## Search among crystals of space group C2/c that contain oxygen for a specified volume per atom

Among 12 crystals of space group C2/c that contain oxygen, the one with a volume per atom of 11.97 Å³, within 0.20 Å³, was sought. The volume per atom was calculated for one candidate at a time with MACE-MPA-0 in MACE. Each candidate's mean atomic mass, known beforehand, is shown below.

```
candidate,mean atomic mass (u)
Na4B2O5,17.60
Ga2Ge2O7,36.06
Zn3Sb2O8,43.67
Ag2PbO2,90.99
Au2GeO2,99.71
Zn3As2O8,36.46
LiTaO3,47.18
MgZnSi2O6,24.18
ZnP2O6,24.81
Sc2Ge2O7,31.56
YScSi2O7,27.46
Zn3P2O8,29.70
```

In the search, use was made of the tendency, seen in earlier results for crystals of space group C2/c that contain oxygen, of a higher mean atomic mass to go mostly with a larger volume per atom. First, Ag2PbO2 was calculated, yielding a volume per atom of 18.77 Å³. A crystal with a lower mean atomic mass was needed after this high value, and MgZnSi2O6, at 24.18 u, was calculated, giving 11.46 Å³. A straight line through the last two results places the target at a mean atomic mass of about 28.84 u. Of the remaining candidates, Zn3P2O8 comes nearest (29.70 u), and it gave 13.81 Å³. Drawing a straight line through the last two results gives a mean atomic mass of about 25.38 u. Calculation of ZnP2O6, the nearest remaining candidate at 24.81 u, yielded 12.08 Å³. The search ended with ZnP2O6, whose value of 12.08 Å³ meets the target of 11.97 Å³.